The task was to identify, among 11 crystals that contain lead, a crystal with a maximum zone-centre phonon frequency without LO shift of 261.60 cm⁻¹ ± 20.00 cm⁻¹. I calculated candidates one by one using LDA in GPAW 26.7.0.

The volume per atom of each candidate is known from earlier calculations and is listed below.

| candidate | structure | volume per atom (Å³) |
|---|---|---|
| PbTiO3 | R3m | 12.0 |
| HfPdPb | half-Heusler | 20.9 |
| Zn2Pb | antifluorite | 21.9 |
| CsPbBr2Cl | P4/mmm | 36.9 |
| YZnPb | half-Heusler | 23.4 |
| GePbTeSe | R3m | 26.4 |
| YPb3 | Cu3Au type | 26.7 |
| Pb3SeS2 | P-3m1 | 25.7 |
| PbF2 | fluorite | 16.3 |
| MgPbSe2 | P3m1 | 30.4 |
| PbTiO3 | cubic perovskite | 11.7 |

To choose among the candidates, I rely on earlier results for crystals that contain lead, which show that those with a larger volume per atom mostly have a lower maximum zone-centre phonon frequency without LO shift.

My first calculation was for PbTiO3 (R3m). It gave 576.11 cm⁻¹. The result is above the target. Next came YPb3, with a larger volume per atom of 26.7 Å³, which gave 128.14 cm⁻¹. Linear estimate: volume per atom of about 22.3 Å³. Nearest remaining candidate: Zn2Pb, 21.9 Å³. Result: 125.43 cm⁻¹. For Zn2Pb the value moved the wrong way, so the volume per atom is only a rough guide. The search continued. To bring the value up, I picked PbF2, with a smaller volume per atom (16.3 Å³), and got 259.45 cm⁻¹. With this result inside the tolerance, I have found the crystal, after four runs.